# AlB5P6 (Amm2): finding the pressure that gives the wanted lattice parameter b

At what pressure does the lattice parameter b of AlB5P6 (Amm2) reach 3.2651 Å, within 0.0020 Å? We answer this with PBE+D3(BJ) calculations in the unnamed code. The calculations can be done at 0, 1, 2 and 4 GPa. No other settings are available.

The first run, at 0 GPa, gives 3.2804 Å. The last value was too high. Since pressure usually shortens the lattice parameters, the right move is toward 2 GPa. The result there is 3.2617 Å.

Now we know the target lies between 0 GPa and 2 GPa. The next run is at 1 GPa. It gives 3.2706 Å. So no setting hits the target. The target, 3.2651 Å, falls between the results for 1 GPa and 2 GPa, two neighbouring settings, but both miss by more than the tolerance. The best we have is 2 GPa, which gives 3.2617 Å. A straight line between the two results would reach the target near 1.6 GPa.